The task is to find the share of In replaced by Ga that brings the Debye temperature of InP (zinc blende) to 364.74 K, within 7.00 K, using PET-MAD-S 1.6+D3(BJ) in UPET. Here the choice is fixed in advance: a run is possible at 0, 25, 50, 75 and 100 % and at no other setting.

Our first run is at 25 %, and it returns 316.50 K. Too low, then. With a single point there's no telling which direction helps, so we try 0 % and get 282.27 K. A straight line through the last two runs hits the target at about 60 %. The nearest available setting is 50 %, and there we get 345.76 K. Drawing a straight line through these two points, the target falls at roughly 65 %. We go to 75 %, the closest setting we can use, and get 380.94 K. That leaves us with no match. The neighbours 50 % and 75 % straddle 364.74 K without either meeting the tolerance. Closest is 75 %, with 380.94 K. If we just draw a straight line between their results, it reaches 364.74 K around 63 %.